For Sr2MnFeO6 (Fm-3m), where does the lattice parameter a hit 7.750 Å, to within 0.008 Å, as we vary the pressure? We find out with SevenNet-l3i5 in SevenNet. Keep in mind, though, that runs are possible at 0, 2.5, 5 and 7.5 GPa and nowhere in between.

The first run is at 2.5 GPa, and it comes out at 7.789 Å. The value so far is too high, and since pressure usually shortens the lattice parameters, the next setting to try is 5 GPa, which gives 7.746 Å. That is within the tolerance of the target, so the search stops here. Exactly 7.750 Å would come at about 4.77 GPa, interpolating between the runs.